How to set the share of Y replaced by Hf so that YB2 (P6/mmm) reaches a chosen bulk modulus

At what share of Y replaced by Hf does YB2 (P6/mmm) reach a bulk modulus of 215.73 GPa, to within 4.00 GPa? Calculations with PET-OMAD-S in UPET 0.3.1 can settle this. The settings available are 0, 33.3, 66.7 and 100 %. No other values can be run.

The run at 0 % is the starting point, and it yields 153.86 GPa. Since the opening run sat at an extreme of the available settings and fell short, there is only one direction left to go. The next choice is therefore 66.7 %, which gives 208.09 GPa. The last step helped but fell short, so the next run goes further, to 100 %. The result is 225.90 GPa. So the search finishes without a setting that works. The target 215.73 GPa lies between the values for the adjacent settings 66.7 % and 100 %, and neither is within tolerance. 66.7 % is the nearer of the two at 208.09 GPa. Drawing a straight line between them gives an estimate of about 81 %.